### Finding the strain along [1-100] under uniaxial stress that gives ZnS (R3m) a target transverse strain

Target: a transverse strain of -0.138 % for ZnS (R3m), within 0.030 %. The strain along [1-100] under uniaxial stress is varied. Runs use PBE in VASP. Runs are available only at -1, -0.5, +0.5 and +1 %.

At -1 %, the first run gives 0.284 %.

Current value: too high. It is known that a crystal that is stretched in one direction usually shrinks across it. That points to -0.5 %, which gives 0.141 %.

A linear estimate from the last two runs puts the target at about +0.48 %. The next run is at +0.5 %, the nearest setting. Result: -0.142 %.

This is within the tolerance. The search ends.